# Searching crystals that contain nitrogen for a target effective hole mass

Below, 12 crystals that contain nitrogen are examined one at a time until one has an effective hole mass within 0.08 mₑ of 3.48 mₑ. Each effective hole mass is calculated with r2SCAN+D3(BJ) in the unnamed plane-wave code. Earlier calculations provide the band gap for all candidates. They are collected here.

| candidate | structure | band gap (eV) |
|---|---|---|
| Si3CN4 | Pm | 1.26 |
| Sc2AlInN4 | Cm | 1.71 |
| HgH4C3Br2N | P-1 | 2.79 |
| YSc2Ga2N5 | Imm2 | 1.24 |
| ZnSiN2 | P3m1 | 1.25 |
| AlGa2BN4 | Pmm2 | 2.66 |
| ScGaN2 | P3m1 | 2.66 |
| Sc3InN4 | P-6m2 | 1.75 |
| ZnH10C10N2F4 | P2_1/c | 2.90 |
| Al2InN3 | Cmc2_1 | 2.80 |
| H3C4S2NO | P-1 | 1.30 |
| CuSeCN | P6_3mc | 2.13 |

We rely on a trend seen in earlier results for crystals that contain nitrogen. Those with a larger band gap mostly have a larger effective hole mass.

1. The search begins with CuSeCN, and the result is 0.57 mₑ.
2. Too low. Moving to a larger band gap, the search takes ZnH10C10N2F4, at 2.90 eV, which returns 3.47 mₑ.

This crystal is the one the search was for. It took two runs to find it.